The aim is to find, among 14 crystals of space group I4mm, a crystal whose product of resistivity and mean free path is 13.683 ×10⁻¹⁶ Ω m² to within 0.600 ×10⁻¹⁶ Ω m². Each candidate is calculated in turn with r2SCAN using the unnamed plane-wave code. The table below lists the volume per atom for each candidate, taken from earlier calculations.

```
candidate  volume per atom (Å³)
BaZn3Ga                  21.906
WSiGe                    14.225
HfTi2C2N                 10.780
Zr2NbCN2                 11.913
BaCuGe3                  21.188
HfNbVN3                  10.574
CaZn3Ga                  18.658
TiTaNbN3                 10.313
SrRhGe3                  20.130
SrZn3Ga                  20.074
Ti2VCN2                   9.379
HfTaNbN3                 11.095
SrMg2AlIn                26.873
TaNbMo                   17.108
```

Earlier results for crystals of space group I4mm show that those with a larger volume per atom mostly have a larger product of resistivity and mean free path, which helps guide the choice of the next candidate.

The first candidate is SrZn3Ga, and its product of resistivity and mean free path comes out at 12.108 ×10⁻¹⁶ Ω m².

The value falls short, so the next choice is BaCuGe3, whose volume per atom of 21.188 Å³ is larger. Its result is 22.227 ×10⁻¹⁶ Ω m².

From a straight line through the last two points, the target should lie at a volume per atom of around 20.247 Å³. SrRhGe3, at 20.130 Å³, is the closest of those left and gives 18.870 ×10⁻¹⁶ Ω m².

Going by the results so far and the rule that guided the search, the crystal we want should have a volume per atom somewhere between 20.074 Å³ and 20.130 Å³, but none of the candidates still untried falls in that range. The closest result came from SrZn3Ga, at 12.108 ×10⁻¹⁶ Ω m², so this is where the search ends after three runs.